This search looked for a substitution energy of 1.12 eV, within 0.06 eV, among 9 chlorine-doped crystals. The substitution energy was computed candidate by candidate with PBE in VASP 6.6.1. Earlier calculations had already given the change in volume per atom for every candidate. These values are shown in the table.

| candidate | crystal structure | defect | change in volume (%) |
|---|---|---|---|
| Cs2SnI4Br2 | I4/mmm | Cl-doped, cell of 36 atoms | -0.4 |
| Zn3Se2S | P3m1 | Cl-doped, cell of 24 atoms | 2.2 |
| Pd2Te2SeS | Pm | Cl-doped, cell of 24 atoms | 0.8 |
| Zn4SeS3 | Amm2 | Cl-doped, cell of 32 atoms | 1.8 |
| NiS | NiAs type | Cl-doped, cell of 36 atoms | 0.9 |
| Cs2ZnBr4 | Pnma | Cl-doped, cell of 28 atoms | -0.7 |
| Zr2CN | P-3m1 | Cl-doped, cell of 36 atoms | 2.1 |
| KAuF4 | I4/mcm | Cl-doped, cell of 24 atoms | 4.6 |
| Mg2TeS | Cm | Cl-doped, +2.4% biaxial strain in the (11-20) plane, cell of 32 atoms | -0.2 |

Earlier data on chlorine-doped crystals linked a larger change in volume per atom with a higher substitution energy in most cases. This relation, limited to chlorine-doped crystals, directed the search.

The first candidate was Cl-doped KAuF4, with a calculated substitution energy of 1.45 eV.

Above target, so the search moved to a smaller change in volume per atom: Cl-doped Zr2CN (2.1 %) gave 0.48 eV.

Since the value fell short of the target, Cl-doped Zn3Se2S was chosen for its larger change in volume per atom of 2.2 %. Its result was 1.11 eV.

It matched 1.12 eV within the tolerance, which identified it as the crystal looked for. The search took three runs.